On the biaxial strain in the (0001) plane required for a chosen density in KNbO3 (R3m)

The aim is to find the biaxial strain in the (0001) plane at which KNbO3 (R3m) has a density of 4.630 g/cm³, to within 0.010 g/cm³. Each run uses PBEsol in CP2K. The accessible settings are limited to -2, -1, 0, +1 and +2 %.

At 0 %, the starting point, the result is 4.594 g/cm³.

The current result is too low, and stretching a crystal usually lowers its density. This points to -1 % as the next setting. The run there gives 4.657 g/cm³. No setting meets the tolerance. The target of 4.630 g/cm³ lies between the results for -1 % and 0 %, which are neighbouring settings, but neither result is close enough. The closer is -1 %, with 4.657 g/cm³. A straight line between the two results reaches the target at about -0.6 %.